The task is to find, among 8 crystals of space group Cm, one with a minimum direct gap of 0.404 eV within 0.100 eV. The minimum direct gap is calculated with HSEsol in VASP, candidate by candidate. Structures come from an earlier relaxation with r2SCAN.

The mean atomic mass of each candidate is already known:

| candidate | mean atomic mass (u) |
|---|---|
| ScAl2InSe6 | 68.76 |
| ScAl2InS6 | 40.61 |
| In5As4P | 90.48 |
| ScAl2InO6 | 30.97 |
| Ti2SnPb3O9 | 65.34 |
| In2SiGeO7 | 40.21 |
| ZrHfGe2O8 | 45.25 |
| Sc3AlInN5 | 34.67 |

For crystals of space group Cm, earlier results link a higher mean atomic mass mostly to a smaller minimum direct gap. The next candidate is chosen accordingly.

1. The first calculation, for ZrHfGe2O8, gives 5.819 eV.
2. Since the value is too high, we pick In5As4P, whose mean atomic mass is higher at 90.48 u. The result is 0.443 eV.

This crystal is therefore the one looked for. Search complete after two runs.